## Finding the biaxial strain in the (0001) plane that gives MoP (WC type) a chosen density of states near the Fermi level

Our goal: tune the biaxial strain in the (0001) plane until the density of states near the Fermi level of MoP (WC type) comes to 0.445 states/eV per atom, to within 0.006 states/eV per atom. Each run is an optB88-vdW calculation done in SIESTA 5.4.2. The list of possible settings is short: -2.4, -1.2, 0, +1.2 and +2.4 %. Nothing outside that list can be run.

We begin at 0 %, which gives 0.413 states/eV per atom. Too low so far, and one run doesn't tell us the direction. We try +2.4 % next and get 0.487 states/eV per atom. If we draw a straight line through the last two points, it hits the target near +1.0 %. So we run at +1.2 %, the closest available setting, and get 0.446 states/eV per atom. That is within the tolerance, and the search stops after three runs.